### Searching crystals that contain zinc for one with a wanted mean nearest-neighbour distance

I looked for a crystal with a mean nearest-neighbour distance of 2.446 Å, within 0.020 Å, among 12 crystals that contain zinc, working through them one at a time with SevenNet-0+D3(BJ) in SevenNet 0.13.0.

Below is a table of the candidates with their mean atomic mass, known in advance.

\begin{tabular}{lrr}
\hline
candidate & structure & mean atomic mass (u) \\
\hline
ZnO & zinc blende & 40.7 \\
MgZn5O6 & C2 & 37.3 \\
Zn2NCl & P3m1 & 45.1 \\
Zn5Te2Se2S & R3m & 77.2 \\
Mg4ZnO5 & Immm & 24.3 \\
ZnGa2SiAs4 & I-42m & 66.6 \\
ZnCd3SeS3 & P1 & 72.2 \\
MgZnIn4O8 & F-43m & 48.4 \\
MgZnF4 & P-42\_1m & 27.6 \\
ZnSnO3 & C2/m & 46.4 \\
Mg3Zn4CdO8 & Pm & 35.9 \\
ZnSe & wurtzite & 72.2 \\
\hline
\end{tabular}

Since earlier results for crystals that contain zinc show that a higher mean atomic mass mostly comes with a larger mean nearest-neighbour distance, I let this guide the choice.

My first choice was MgZnF4, and its mean nearest-neighbour distance turned out to be 2.008 Å. To bring the value up, the next candidate needed a higher mean atomic mass, so I took ZnCd3SeS3 (72.2 u), which gave 2.450 Å. That matches 2.446 Å, so this crystal is the one the search was after.